Calculations with PBEsol in Quantum ESPRESSO were used to find the biaxial strain in the (111) plane at which the mean nearest-neighbour distance of MgCr4NiO8 (F-43m) is 1.9713 Å, within 0.0004 Å. Only 0, +1.2, +2.4 and +3.6 % can be run, and nothing in between.

Starting at +2.4 % gives 1.9771 Å. The value so far is too high. Since stretching a crystal usually moves its atoms apart, the next setting to try is 0 %, which gives 1.9714 Å. This meets the target within the tolerance. Total: two runs.